The aim of this part of the work was to locate the biaxial strain in the (001) plane for which the strain normal to the plane of CdTe (zinc blende) equals −1.52 % within a tolerance of 0.20 %. The calculations were carried out with LDA in CP2K. Since runs are possible only at -1.5, -0.75, +0.75 and +1.5 %, the answer is restricted to these values.

An initial calculation at +1.5 % yields −2.05 %.

It is known that a crystal that is stretched in a plane usually gets thinner across it. As the current result was too low, this pointed to +0.75 % as the next setting, and the run there gave −1.02 %. The search ended without a suitable setting. The results for the neighbouring settings +0.75 % and +1.5 % bracket the target of −1.52 %, but neither lies within the tolerance. The closer of the two is +0.75 %, at −1.02 %, and linear interpolation between them places the target at about +1.11 %.